We sought the biaxial strain in the (001) plane at which the volume per atom of Ga2TeSe (Ima2) reaches 26.57 Å³, within 0.04 Å³, using r2SCAN calculations in VASP 6.6.1. The calculations are limited to -1.5, 0, +1.5 and +3 %.

We started at +3 % and obtained 27.04 Å³.

So far the result is too high. It is known that stretching a crystal usually gives it more volume. The search therefore moves to 0 %. There the value is 26.57 Å³. This meets the tolerance. In total, the search required two runs.